### The volume per atom of GaB5P3N3 (Amm2) as a function of the pressure

Using VASP with PBE+D3(BJ), we search for the pressure at which the volume per atom of GaB5P3N3 (Amm2) equals 12.40 Å³ to within 0.03 Å³. We are restricted here to a fixed set of settings, namely 0, 0.5, 1 and 1.5 GPa.

At 0 GPa, the first calculation yields 13.00 Å³. We know that pressure lowers the volume per atom. With the current value too high, this points to 1 GPa as the next setting, and the run there gives 12.58 Å³. A linear estimate from the last two runs points to about 1.43 GPa. The nearest setting we can use is 1.5 GPa, and it gives 12.41 Å³. This value is close enough to the target, so the search is finished.